Calculations with PBE in the unnamed code determine at which share of Si replaced by Sn the longitudinal speed of sound of SiGe (zinc blende) reaches 4.782 km/s, to within 0.100 km/s. No setting other than 0, 25, 50, 75 and 100 % can be run.

A first calculation at 75 % returns 4.334 km/s. One run cannot show the direction for a value below the target. A run at 50 % is added and gives 4.806 km/s. This is within the tolerance, so the search ends. Exactly 4.782 km/s would follow at about 51.3 %, by interpolation between the runs.